Selection from crystals that contain tantalum on the basis of shear modulus

We require a crystal, from 15 crystals that contain tantalum, whose shear modulus is 163 GPa (tolerance 5 GPa). Each candidate is calculated in turn with UPET at the PET-OMat-S level.

The formation energy of each candidate is known from earlier calculations and is listed below.

| candidate | structure | formation energy (eV/atom) |
|---|---|---|
| TaNbSi2 | Immm | -0.2620 |
| TiTaVC3 | P3m1 | -0.6757 |
| TiTaSiGe | Pmm2 | -0.3187 |
| Zr3TaN4 | R-3m | -1.6019 |
| TaNiSi4 | R-3m | -0.2143 |
| Zr3Ta3Ga4 | Amm2 | -0.3543 |
| TiTaSi2 | Pmc2_1 | -0.6178 |
| TaCo2Mo | Cmmm | -0.0358 |
| Ta3Nb | Fm-3m | 0.0056 |
| Ta2CrWN2 | P4mm | -0.7536 |
| TaIrRuGe | P4mm | -0.3364 |
| ZrTaSi4 | F222 | -0.4932 |
| TaW2Ge6 | C222 | 0.0263 |
| TaGaCd2As4 | Pmm2 | -0.0407 |
| TaW14Mo | I-42m | 0.0939 |

Past results for crystals that contain tantalum suggest that a higher formation energy mostly means a lower shear modulus, and this is used to guide the search.

1. We began with Ta3Nb, which gives 27 GPa.
2. The value falls short of the target. We therefore moved to Ta2CrWN2, whose formation energy is lower at -0.7536 eV/atom, and obtained 161 GPa.

This is the crystal sought, and the search ends after two runs.